The aim is to find, among 13 crystals that contain gallium, a crystal whose formation energy is -1.04 eV/atom to within 0.04 eV/atom. Candidates are calculated one after another using PBE in VASP.

Previous calculations give the following volumes per atom for the candidates.

| candidate | structure | volume per atom (Å³) |
|---|---|---|
| AlGa2InSbAs3 | P3m1 | 26.8 |
| Ga2InAsP2 | Imm2 | 23.6 |
| AlGaIn2Sb2As2 | Pm | 29.8 |
| AlGa4Sb2P3 | Cm | 24.1 |
| Al5Ga2BN8 | P3m1 | 10.4 |
| Y2Sc2GaN5 | R3m | 12.4 |
| Ga4N3F3 | C2 | 11.2 |
| SrGaSiH | P3m1 | 19.0 |
| Y2Sc4AlGa3In2N12 | C2 | 11.8 |
| La2Ga4FeNi | Amm2 | 20.3 |
| AlGa2BN4 | Cm | 9.9 |
| Zr3Cr2Ga6 | Pmmn | 16.6 |
| Sc2AlGaN4 | P2/m | 10.3 |

Previous calculations on crystals that contain gallium show that a higher formation energy is mostly found together with a larger volume per atom. The next candidate is chosen with this in mind.

Calculation begins with Ga2InAsP2, which gives -0.32 eV/atom. The result is too high, so a crystal with a smaller volume per atom is taken next: Ga4N3F3, with a volume per atom of 11.2 Å³. It gives -1.06 eV/atom. With this result inside the tolerance, the crystal is identified and the search stops.